For Na2TaNbO6 (P4/mmm) I wanted the biaxial strain in the (001) plane at which the volume per atom reaches 11.4 Å³, within 0.1 Å³. I searched for it with PBEsol calculations in GPAW 26.7.0. The available settings are -4.5, -3, -1.5 and 0 %. No runs are possible between or beyond these values.

I began with a run at 0 % and got 12.3 Å³. The value so far is too high. Since stretching a crystal usually gives it more volume, I moved to -1.5 %, which gave 12.0 Å³. The last two runs put the target at about -4.5 % on a straight line. At -4.5 %, the nearest available setting, I got 11.4 Å³. Since this lies within the tolerance, no further runs were needed. The search took three runs in total.